Which of 11 films that contain selenium has an ionisation energy of 5.35 eV within 0.05 eV? Candidates calculated in turn with RPBE using GPAW. Structures relaxed beforehand with PBEsol.

Band gap for each candidate, from earlier calculations:

\begin{tabular}{lrrr}
\hline
candidate & crystal structure & film & band gap (eV) \\
\hline
In2SeS(100) & Pmn2\_1 & 8.1 Å & 1.0 \\
Zn6TeSe3S2(100) & C2 & 11.9 Å & 1.9 \\
Ti2SeO3(001) & – & 9 Å, Se at the surface & 1.6 \\
CdSe(110) & rock salt & 4.0 Å & 1.0 \\
Zn3Te2Se(11-20) & P3m1 & 6.3 Å & 1.8 \\
Sn2PbTe2Se(11-20) & P3m1 & 6.6 Å & 0.4 \\
MgZnSe2(11-20) & R3m & 4.1 Å & 2.8 \\
Hg2SeS(11-20) & P3m1 & 6.4 Å & 1.3 \\
Zn4CdSe4S(100) & Imm2 & 4.0 Å & 2.7 \\
Zr3Se2O4(100) & – & 8 Å, Se at the surface & 1.9 \\
Sn2SeS(100) & Pmn2\_1 & 8.2 Å & 1.0 \\
\hline
\end{tabular}

Earlier results for films that contain selenium show that a larger band gap mostly goes with a higher ionisation energy. This guides the choice of candidates here.

Began with Ti2SeO3(001), which gives 6.49 eV.

Too high, so the search moves to a smaller band gap. In2SeS(100), with 1.0 eV, gives 5.33 eV.

That meets the target of 5.35 eV, so this crystal is the one looked for. Stopped after two runs.